Screening crystals of the Cu3Au type for a chosen minimum optical phonon frequency

The task is to find which of 14 crystals of the Cu3Au type has a minimum optical phonon frequency of 170 cm⁻¹, within 4 cm⁻¹. The minimum optical phonon frequency is calculated one candidate at a time with LDA in SIESTA 5.4.2. From earlier calculations, the volume per atom of each candidate is already known:

| candidate | volume per atom (Å³) |
|---|---|
| Pd3Pt | 14.2 |
| FeNi3 | 10.2 |
| HfIr3 | 14.7 |
| YIn3 | 23.0 |
| TaIr3 | 14.3 |
| Ti3In | 16.9 |
| Ag3Au | 16.3 |
| VZn3 | 12.7 |
| Mg3P | 18.4 |
| ZrIr3 | 14.9 |
| AuPd3 | 14.6 |
| RhRu3 | 13.2 |
| InCd3 | 20.9 |
| Al3Au | 15.8 |

The choice is guided by earlier results for crystals of the Cu3Au type: in those, a larger volume per atom mostly came with a lower minimum optical phonon frequency.

The search begins with AuPd3. Its minimum optical phonon frequency is 138 cm⁻¹.

This is less than the target, which points toward a smaller volume per atom. VZn3, with 12.7 Å³, gives 185 cm⁻¹.

The last two results, joined by a straight line, reach the target at a volume per atom near 13.3 Å³. RhRu3 is the nearest remaining candidate, at 13.2 Å³, and comes out at 142 cm⁻¹.

So the search ends here with no hit. It is worth seeing how that conclusion is reached. The results and the guiding rule together say the wanted crystal should have a volume per atom between 12.7 Å³ and 13.2 Å³, and when I checked the candidates we had not run yet, none of them fell between those values. The closest result was VZn3's, at 185 cm⁻¹.